We search 11 films that contain silicon for an electron affinity of 3.51 eV. The tolerance is 0.10 eV. Candidates are calculated one at a time with SCAN in VASP. Structure relaxation was done separately, with r2SCAN.

Earlier calculations give the band gap of each candidate. The table lists these values.

```
candidate       crystal structure              film  band gap (eV)
Si3Sn(100)                   P2/m   5.7 Å, H-capped            1.5
ZrSiSe(100)                P4/nmm             7.2 Å            0.2
SiGeO4(100)                  Cmmm             6.1 Å            3.9
SiGe(010)                    Ama2  11.1 Å, H-capped            1.3
SiC(110)              zinc blende   9.2 Å, H-capped            2.4
ZrSiGe2O8(100)               Cmmm             9.3 Å            1.4
SiSn(010)                    Imm2  11.1 Å, H-capped            0.9
GeSiC2(100)                 P-4m2  11.0 Å, H-capped            2.2
Si2N2O(110)                Cmc2_1            18.9 Å            4.3
Ge2SiN4(010)               P2_1/m             4.5 Å            0.7
TiSiO4(010)                Pmc2_1            15.3 Å            3.5
```

The trend holds within films that contain silicon. Earlier results link a larger band gap to a smaller electron affinity in most cases. So the band gap guides the choice. We calculate ZrSiGe2O8(100) first. Its electron affinity is 5.78 eV. Above the target, so we move to a larger band gap. Si2N2O(110) (4.3 eV) yields 2.67 eV. Linear estimate from the last two results: band gap about 3.5 eV. Closest remaining candidate TiSiO4(010) (3.5 eV) gives 3.34 eV. The last result is too low. So the next candidate has a smaller band gap: SiC(110), at 2.4 eV. It gives 2.87 eV. SiC(110) did not behave as the rule of thumb predicts. Its result is further from the target. The band gap is only part of the picture. We are below the target. We pick a crystal with a smaller band gap. That is Si3Sn(100), with 1.5 eV, and it gives 3.51 eV. This is the crystal we wanted. No further candidates are needed.